**Finding the thickness of a film with (100) faces that gives ZnSiN2 (Pna2_1) a target surface energy**

We determine the thickness of a film with (100) faces at which ZnSiN2 (Pna2_1) has a surface energy of 2.050 J/m². The tolerance is 0.010 J/m². Calculations use PBEsol as implemented in Quantum ESPRESSO 7.5. Calculations are available only at 5.2, 7.9, 10.5 and 13.1 Å.

The first run, at 5.2 Å, gives 1.846 J/m². Starting from the end of the range gives a value that falls short of the target. All remaining settings lie on one side. The next choice is 7.9 Å, giving 2.045 J/m². This is within the tolerance, so no further run is needed.